Using UPET with PET-OMat-S, the density is calculated for candidates from 9 crystals that contain iron, one at a time, until one reaches 4.08 g/cm³ within 0.20 g/cm³. The search is guided by the mean atomic mass, which is already known for all candidates:

| candidate | mean atomic mass (u) |
|---|---|
| MnFe2CoB2 (Cm) | 41.20 |
| FeNiTeSe (P-6m2) | 80.28 |
| GaFe3Bi (R-3m) | 89.25 |
| FePd (P-3m1) | 81.13 |
| FeCoPd2 (P4/mmm) | 81.90 |
| NaFeSb2O6 (R3) | 41.83 |
| Fe5CoPd3Rh (P4mm) | 76.03 |
| Fe2NiPd5 (I4/mmm) | 87.81 |
| K2FeCuH6 (P4/mmm) | 20.36 |

Previous results show a tendency, within crystals that contain iron, for a higher mean atomic mass to go with a higher density. This informs the order in which candidates are examined. First to be calculated is Fe5CoPd3Rh, with a density of 9.53 g/cm³. This is too high, so a crystal with a lower mean atomic mass comes next: K2FeCuH6, whose mean atomic mass is 20.36 u. It gives 2.98 g/cm³. With the value below the target, a candidate with a higher mean atomic mass is needed, and MnFe2CoB2 (41.20 u) gives 7.64 g/cm³. The search ends without a match. Judging by the results so far and the rule used to guide the search, the sought crystal should have a mean atomic mass between 20.36 u and 41.20 u, yet none of the untried candidates falls within that range. The closest result was that of K2FeCuH6, at 2.98 g/cm³.